# A computational search of crystals that contain cadmium for a specified formation energy

The formation energy is to be calculated, candidate by candidate, for 11 crystals that contain cadmium until one matches -2.813 eV/atom within 0.070 eV/atom. All runs use r2SCAN in the unnamed code. Previous calculations provide the following values of volume per atom for the candidates:

| candidate | structure | volume per atom (Å³) |
|---|---|---|
| CdS | wurtzite | 25.40 |
| CdHgTeS | P4/mmm | 24.64 |
| CaCdSi2O6 | C2/c | 12.20 |
| SrCdO2 | P4/mmm | 15.07 |
| CdZnS2 | P-4m2 | 22.31 |
| TaGaCd2Bi4 | Pmm2 | 35.18 |
| Cd2AsCl | R3m | 29.59 |
| CdSe | zinc blende | 28.85 |
| Cd4TeS3 | P-43m | 27.65 |
| ZnCd3Hg2O6 | Cm | 14.31 |
| ZrInCdNi2 | Cmmm | 16.98 |

Among crystals that contain cadmium, previous calculations indicate that those with a larger volume per atom tend to have a higher formation energy. The search uses this trend. First, CdS is calculated, yielding -0.828 eV/atom. To lower the result, the search moves to a smaller volume per atom with CaCdSi2O6 (12.20 Å³), which gives -2.799 eV/atom. The search concludes with this crystal, which matches the target.